# Search among crystals of two elements for a target maximum zone-centre phonon frequency without LO shift

Target: a maximum zone-centre phonon frequency without LO shift of 1109.51 cm⁻¹, within 20.00 cm⁻¹. Candidates: 15 crystals of two elements. Each is calculated with MACE-MPA-0 in MACE 0.3.16, one at a time. The table below lists the mean nearest-neighbour distance of each candidate from earlier calculations.

| candidate | structure | mean nearest-neighbour distance (Å) |
|---|---|---|
| CuH | wurtzite | 1.7238 |
| AlNi | CsCl type | 2.4982 |
| CaEu | WC type | 3.9104 |
| CoCu5 | P-3m1 | 2.5465 |
| NaAu2 | cubic Laves | 2.9819 |
| CaIr2 | cubic Laves | 2.8354 |
| Al2Ru | Fddd | 2.5797 |
| Ag3Pd | I4/mmm | 2.8943 |
| WP | WC type | 2.4583 |
| TaPd5 | F-43m | 2.7338 |
| InAu3 | Cu3Au type | 2.9924 |
| AuO2 | Fd-3m | 2.1290 |
| ZrO2 | P2_1/c | 2.1102 |
| Mg7Mn | Fm-3m | 3.1193 |
| Si13Ge | R3m | 2.3685 |

Earlier results for crystals of two elements show that those with a larger mean nearest-neighbour distance mostly have a lower maximum zone-centre phonon frequency without LO shift. This guides the choice.

WP is calculated first. The maximum zone-centre phonon frequency without LO shift is 313.88 cm⁻¹. The result falls short of the target. We move to CuH, with a smaller mean nearest-neighbour distance of 1.7238 Å, and get 1118.53 cm⁻¹. This meets the target of 1109.51 cm⁻¹. The search ends here.